### Finding a crystal of chosen ionisation energy among films with (010) faces

This brief searches 10 films with (010) faces for an ionisation energy of 7.164 eV within 0.100 eV. Candidates are calculated one by one with HSE06@PBE in GPAW. All structures were relaxed with PBE before these calculations.

Earlier calculations give the following band gap for each candidate.

| candidate | crystal structure | film | band gap (eV) |
|---|---|---|---|
| Pb3TeSeS(010) | Imm2 | 9.5 Å | 1.20 |
| BaF2(010) | Pnma | 8.2 Å | 7.76 |
| LiSbSe2(010) | Cm | 5.7 Å | 1.28 |
| AlIn2As2P(010) | Cm | 4.2 Å | 2.46 |
| HfSiO4(010) | Cmmm | 6.6 Å | 3.97 |
| MgZn2CdO4(010) | Cm | 6.8 Å | 2.96 |
| ZrO2(010) | Pca2_1 | 15.3 Å | 5.08 |
| Ga3InN4(010) | Cm | 8.3 Å | 2.10 |
| ZnCdHgTe3(010) | Imm2 | 6.9 Å | 1.82 |
| Al4As3P(010) | Cm | 4.0 Å | 2.73 |

Earlier results for films with (010) faces show that those with a larger band gap mostly have a higher ionisation energy, which guides the choice.

1. The search starts with ZrO2(010), which gives 8.188 eV.
2. Too high, so the search moves to a smaller band gap and takes HfSiO4(010), with 3.97 eV. The result is 8.594 eV.
3. HfSiO4(010) runs against the expected trend and moves away from the target. Other factors besides the band gap play a part. The search continues. As the value is above the target, ZnCdHgTe3(010) is chosen next for its smaller band gap of 1.82 eV. It yields 5.537 eV.
4. Drawing a straight line through the last two points gives a band gap of roughly 2.96 eV. Nearest among the rest is MgZn2CdO4(010) (2.96 eV), yielding 7.229 eV.

The search ends with this crystal, which meets the target after four runs.